Dependence of the band gap of AlGaO3 (Cm) on strain along [001] under uniaxial stress

At which strain along [001] under uniaxial stress does the band gap of AlGaO3 (Cm) come to 5.84 eV, within 0.01 eV? The question is addressed by calculations with GLLB-SC, carried out in GPAW 26.7.0. The crystal structures were relaxed beforehand with PBEsol. Runs can be carried out at -1.5, 0, +1.5 and +3 %, and at no other settings.

At 0 %, the initial calculation yields 5.77 eV.

A second run at +3 % serves to find the direction, as the first value is too low. This run yields 5.62 eV.

The last two runs, joined by a straight line, point to roughly -1.4 %. Since -1.5 % is the nearest setting available, it is calculated next and gives 5.84 eV.

This lies within the tolerance, and the search ends.